Which of 11 crystals of space group Imm2 has a formation energy of −2.910 eV/atom, within 0.100 eV/atom? To answer this, the formation energy was calculated for one candidate at a time with WC in SIESTA.

From earlier calculations, the mean nearest-neighbour distance is already known for every candidate. These values are collected below.

```
candidate    mean nearest-neighbour distance (Å)
AlIn2SbAs2                                2.5683
CoRu3                                     2.5697
In8Sb6AsP                                 2.7247
Al5As3P2                                  2.4107
LaScAl2O6                                 1.9624
GeBi2Te2Se2                               2.8085
Al5As4P                                   2.4338
In3SbAsP                                  2.6555
HfTi2SnO8                                 1.9677
In5As3P2                                  2.5920
Ga5As3P2                                  2.4033
```

The choice of candidates was guided by earlier results for crystals of space group Imm2, in which those with a larger mean nearest-neighbour distance mostly show a higher formation energy.

First in line is In3SbAsP, yielding −0.133 eV/atom. The value lies above the target. The search therefore moves to HfTi2SnO8, whose mean nearest-neighbour distance of 1.9677 Å is smaller, and obtains −2.898 eV/atom. Hence this crystal is the one being looked for, and no further candidates need to be examined.